We search 10 crystals of space group R-3 for a density of 5.789 g/cm³ within 0.200 g/cm³, calculating each candidate separately with SevenNet-l3i5 in SevenNet.

Each candidate comes with a known mean atomic mass, listed below.

<table>
<tr><th>candidate</th><th>mean atomic mass (u)</th></tr>
<tr><td>TeSeO6</td><td>37.82</td></tr>
<tr><td>Lu6AlGaO12</td><td>66.93</td></tr>
<tr><td>La2MgGeO6</td><td>47.07</td></tr>
<tr><td>Sr2TaBiO6</td><td>66.12</td></tr>
<tr><td>CdSnO3</td><td>55.82</td></tr>
<tr><td>Sc2SnPbO6</td><td>51.18</td></tr>
<tr><td>ScAlO3</td><td>23.99</td></tr>
<tr><td>RbBrF6</td><td>34.92</td></tr>
<tr><td>Zr3Hf3AlGe</td><td>113.59</td></tr>
<tr><td>CaSnBi2O6</td><td>67.27</td></tr>
</table>

For crystals of space group R-3, earlier results link a higher mean atomic mass to a higher density in most cases, and the choice of the next candidate follows this trend.

First, we calculate Zr3Hf3AlGe and obtain 9.351 g/cm³.

To bring the value down, the next candidate is Sr2TaBiO6, with a lower mean atomic mass of 66.12 u. It gives 7.197 g/cm³.

The last two results, joined by a straight line, point to a mean atomic mass of about 35.09 u. Of the candidates left, RbBrF6 lies closest with 34.92 u. It gives 3.449 g/cm³.

A linear estimate through the last two results gives a mean atomic mass of about 54.40 u for the target. CdSnO3, at 55.82 u, comes closest among those left and yields 6.810 g/cm³.

A straight line through the last two results puts the target at a mean atomic mass of about 49.47 u. Among the remaining candidates, Sc2SnPbO6 comes nearest (51.18 u), and it gives 5.834 g/cm³.

With this result inside the tolerance, the search is complete.